Here's the question. At what strain along [110] under uniaxial stress does the band gap of Sr3Hf2O7 (I4/mmm) reach 3.611 eV, within 0.008 eV? We answer it with PBE calculations in VASP. The choices are -2.4, -1.2, 0, +1.2 and +2.4 %. Those are the only settings we can run.

The first run is at 0 %, and it gives 3.669 eV. The value is too high. To see which way it moves, we need a second run. At -1.2 % it's 3.692 eV. Draw a straight line through the last two runs. It hits the target at about +3.0 %. The nearest setting we can use is +2.4 %. There we get 3.544 eV. The straight line through the last two results reaches the target near +0.8 %. So next is +1.2 %, the closest we have. That gives 3.614 eV. That is inside the tolerance. We end the search after four runs.